Target Fermi velocity of PdTe (rock salt): scan in biaxial strain in the (001) plane

At which biaxial strain in the (001) plane does PdTe (rock salt) reach a Fermi velocity of 8.90 ×10⁵ m/s, within 0.01 ×10⁵ m/s? This is determined by calculations with optB88-vdW in CP2K 2026.2. Runs exist for 0, +0.5, +1 and +1.5 % only. Other settings are not covered.

The search starts at 0 %, which gives 9.11 ×10⁵ m/s. +1 % is run second. The first run used an extreme setting and gave too high a value, which leaves only settings on one side. The value for +1 % is 8.98 ×10⁵ m/s. Fitting a straight line to the last two results puts the target near +1.62 %. The run at +1.5 %, the closest available setting, gives 8.91 ×10⁵ m/s. This value meets the target within the tolerance, and the search is finished after three runs.